## The band gap of crystals of space group P2_1/c compared with a target value

The task is to find, among 14 crystals of space group P2_1/c, one with a band gap of 2.2 eV, to within 0.2 eV. Each candidate is calculated separately with PBE in VASP 6.6.1.

Values of the mean nearest-neighbour distance for all candidates, known from earlier calculations, are given here.

| candidate | mean nearest-neighbour distance (Å) |
|---|---|
| MgBeS4 | 2.208 |
| LaTaO4 | 2.040 |
| CdCoSb4 | 2.596 |
| MgBeSe4 | 2.464 |
| CaMgTe4 | 2.887 |
| GePSe3 | 2.302 |
| ZrTiO4 | 1.988 |
| LiYO2 | 1.996 |
| SnPO3 | 1.668 |
| SiPSe3 | 2.286 |
| MgBeTe4 | 2.723 |
| Na2ZnSe2 | 2.643 |
| RuAs4 | 2.455 |
| CoAuSe4 | 2.453 |

Earlier data on crystals of space group P2_1/c show a tendency that helps here. Those with a larger mean nearest-neighbour distance mostly have a smaller band gap, and the next candidate is chosen accordingly.

First calculated is RuAs4, and the result is 0.0 eV. Because this is too low, we try ZrTiO4, which has a smaller mean nearest-neighbour distance (1.988 Å), and obtain 2.1 eV. This is close enough to 2.2 eV, so this crystal is the answer to the search.